## Selecting among crystals of two elements by elastic constant C12

The aim here is to find which of 14 crystals of two elements has an elastic constant C12 of 49 GPa within 5 GPa, calculating the elastic constant C12 with LDA in CP2K 2026.2 for one candidate at a time.

Previous calculations supply the mean nearest-neighbour distance for all candidates, listed in the table that follows.

```
candidate    structure  mean nearest-neighbour distance (Å)
FeCo           WC type                               2.3706
InTe          P6_3/mmc                               2.7858
Ge2Sn             P3m1                               2.5116
Sn3N4            I-43d                               2.0200
GaSe             P-6m2                               2.4279
In2Te5            I4/m                               2.8429
RbC8            P6/mmm                               1.6107
SiGe3            P-4m2                               2.3886
CdTe       zinc blende                               2.7932
BN            wurtzite                               1.5493
CuI2          P4_2/nmc                               2.5223
ZrS          rock salt                               2.5604
LaP          rock salt                               2.9763
Mg2Bi           P6/mmm                               3.0726
```

For crystals of two elements, previous results indicate that the elastic constant C12 is mostly lower when the mean nearest-neighbour distance is larger, and the search made use of this. The search begins with LaP, which gives an elastic constant C12 of 28 GPa. Being too low, the result leads to CdTe, a candidate with a smaller mean nearest-neighbour distance of 2.7932 Å. Its calculation gives 39 GPa. Drawing a straight line through the last two points gives a mean nearest-neighbour distance of roughly 2.6267 Å for the target, and the nearest remaining candidate, ZrS (2.5604 Å), yields 47 GPa. The value is close enough to 49 GPa to identify this crystal as the one sought, after three runs.